The question was at which pressure the lattice parameter a of Si5Ge (Pmma) comes to 11.54 Å, within 0.01 Å. We answered it with Tersoff calculations in LAMMPS. The accessible settings are restricted to 0, 1.5, 3 and 4.5 GPa.

At 0 GPa, the first calculation gave 11.60 Å. So far the result is too high. It is known that pressure usually shortens the lattice parameters. The search therefore moves to 3 GPa. There the value is 11.49 Å.

The last two runs define a straight line that meets the target at roughly 1.6 GPa. The nearest setting we could use was 1.5 GPa, and it gave 11.54 Å. This lies within the tolerance of the target value. No further runs are needed.